**Finding the biaxial strain in the (001) plane that gives ZrVSiGe (Pmm2) a chosen in-plane stress**

The aim is to find the biaxial strain in the (001) plane at which ZrVSiGe (Pmm2) has an in-plane stress of 2.6 GPa, within 0.5 GPa. The runs were made with PBEsol in VASP 6.6.1. Runs are possible at -2.4, -1.2, +1.2 and +2.4 %, and not at any setting in between.

Starting at -2.4 %, the calculation gives -5.7 GPa. It is known that more stretching needs more tensile stress. As the value obtained so far is too low, the search moves to -1.2 %, and the result there is -2.7 GPa.

A linear estimate from the last two results places the target near +0.9 %, so the next run is at +1.2 %, the closest setting. It gives 2.7 GPa. This meets the target of 2.6 GPa within the tolerance, and no further runs are needed.